### Finding the strain along [100] under uniaxial stress that gives Ta2W3 (Fmmm) a set volume per atom

Which strain along [100] under uniaxial stress gives Ta2W3 (Fmmm) a volume per atom of 16.49 Å³, within 0.01 Å³? Each run is an EAM calculation in LAMMPS. Runs are limited to -2, -1, 0, +1 and +2 %.

First run at 0 %: 16.61 Å³. Current value: too high. It is known that stretching a crystal usually gives it more volume. This points to -1 % as the next setting, and it gives 16.55 Å³.

Drawing a straight line through the last two results gives about -2.0 %. -2 % is the nearest setting and yields 16.49 Å³. This is within the tolerance, so the search ends.